The aim is to find the pressure at which the minimum direct gap of KNaZn2F6 (Fm-3m) reaches 3.68 eV, within 0.01 eV, using PBE+D3(BJ) calculations in Quantum ESPRESSO. For now, the runs are limited to the settings 0, 3, 6, 9 and 12 GPa.

At 0 GPa, the first result is 3.53 eV. Too low at the extreme setting means the remaining settings are all on one side. The next run uses 6 GPa and returns 3.62 eV. Next, 9 GPa is chosen as the setting nearest to 10.0 GPa, where a straight line through the last two runs meets the target. It gives 3.65 eV. From the last two runs, a straight line puts the target at about 12.0 GPa. Closest to that is 12 GPa, with a result of 3.68 eV. Here the result falls within the tolerance around the target 3.68 eV, and the search ends.